The question considered here is which of 13 crystals of space group C2/m that contain nitrogen reaches a density of 13.354 g/cm³ to within 0.400 g/cm³. Calculations in Quantum ESPRESSO with PBEsol address it, candidate by candidate.

The following table lists the known mean atomic mass of each candidate.

| candidate | mean atomic mass (u) |
|---|---|
| YScInN3 | 48 |
| Ca2MgC3N6 | 19 |
| HfMo4N5 | 63 |
| Sc2GaIn3N6 | 49 |
| Hf4CN3 | 96 |
| Sc2Al2InN5 | 33 |
| HfWN2 | 98 |
| Zn3Si2GeN6 | 34 |
| Hf2CN | 96 |
| Ta6CN2 | 125 |
| ZrHf4TiN6 | 78 |
| Zr4CN3 | 52 |
| Sc2AlIn2N5 | 42 |

For crystals of space group C2/m that contain nitrogen, previous results suggest that the mean atomic mass and the density tend to rise together: those with a higher mean atomic mass mostly have a higher density. This serves as a guide in the present search.

For ZrHf4TiN6, the first crystal considered, the density comes out as 11.631 g/cm³. Since the result falls short of the target, the next candidate is chosen with a higher mean atomic mass. This is Hf4CN3, with a mean atomic mass of 96 u, and its calculation yields 13.753 g/cm³. The deviation from the target lies within the tolerance. This crystal is accordingly the one sought, found after two runs.